Finding the strain along [1-100] under uniaxial stress that gives a target volume per atom for Si3GeSnC3 (P3m1)

The aim is the strain along [1-100] under uniaxial stress at which Si3GeSnC3 (P3m1) has a volume per atom of 14.32 Å³ (tolerance 0.01 Å³). Runs were done with GFN1-xTB in tblite. The setting can only take the values -1, -0.5, 0, +0.5 and +1 %.

At +0.5 % the result is 14.36 Å³. The value so far is too high. Since stretching a crystal usually gives it more volume, the next setting to try is −0.5 %, which gives 14.29 Å³. Fitting a line through the last two results puts the target near −0.07 %. I ran the nearest setting, 0 %: 14.32 Å³. The target was 14.32 Å³, and this result is within the tolerance, which ends the search.